Using rVV10 in the unnamed code, we search for the biaxial strain in the (0001) plane at which the density of ZrWTe2S2 (P-6m2) equals 6.59 g/cm³ to within 0.01 g/cm³. Here the choice is limited: a run can be performed at 0, +0.5, +1 and +1.5 %, and at no other setting.

The search opens with a run at 0 %, which gives 6.71 g/cm³. So far the result is too high. Physics tells us that stretching a crystal usually lowers its density, and following that hint we move to +1 %, where the value comes out at 6.63 g/cm³.

A linear estimate from the last two runs places the target near +1.50 %. The nearest setting we can use is +1.5 %, and there the calculation gives 6.59 g/cm³. This meets the target of 6.59 g/cm³ within the tolerance, which brings the search to an end.